# Searching crystals of three elements for a target effective hole mass

For 10 crystals of three elements, the question is which one has an effective hole mass of 0.6 mₑ, give or take 0.1 mₑ. The effective hole mass of each candidate is calculated in turn with PBE+D4 in CP2K.

Listed below is the band gap of the candidates, as found in earlier calculations.

```
candidate         band gap (eV)
Al2SbAs (P-4m2)           0.833
Al3SbAs2 (Cm)             0.775
In2SeS (P-3m1)            0.494
Al4BiSb3 (P-4m2)          1.013
Ga4AsP3 (P-43m)           1.253
CsRbH2 (P4/mmm)           2.112
Cs3RbH4 (Pm-3m)           1.804
NaIO3 (P2_13)             3.173
Al2SbAs (Pmn2_1)          0.927
Al3SbAs2 (I-4m2)          1.199
```

Among crystals of three elements, a larger band gap has mostly gone with a larger effective hole mass in earlier results, and the search uses this as a guide.

First in line is Al4BiSb3, with an effective hole mass of 0.1 mₑ.

That is too low, so a crystal with a larger band gap comes next: Cs3RbH4, with 1.804 eV. It gives 0.6 mₑ.

Here the search is complete. This is the crystal that matches 0.6 mₑ.